Screening of crystals with the half-Heusler structure for a given elastic constant C44

We ask which of 11 crystals with the half-Heusler structure has an elastic constant C44 of 10 GPa, within 2 GPa. We compute the elastic constant C44 for one candidate at a time with PET-OMat-S in UPET 0.3.1. Earlier calculations give the formation energy of each candidate, as listed below.

```
candidate  formation energy (eV/atom)
GaInPt                        -0.4805
AlCoCu                         0.1988
HfNiPb                        -0.3070
PdRuGe                        -0.1343
ZrPdGe                        -0.7792
LuPdSb                        -1.0748
NiCuPt                         0.3703
TaGaPt                        -0.5829
HfCoBi                        -0.3373
CoPtSi                        -0.5365
TiGaAu                        -0.4105
```

In earlier results for crystals with the half-Heusler structure, a higher formation energy usually accompanies a lower elastic constant C44. Candidates are chosen with this in mind. Our first candidate, HfNiPb, yields 59 GPa. The result is too high. We therefore pick a crystal with a higher formation energy: NiCuPt, at 0.3703 eV/atom. It gives 3 GPa. A straight line through the last two results puts the target at a formation energy of about 0.2856 eV/atom. Among the remaining candidates, AlCoCu comes nearest, at 0.1988 eV/atom. It gives 9 GPa. This lies within the tolerance, so this crystal is the one looked for.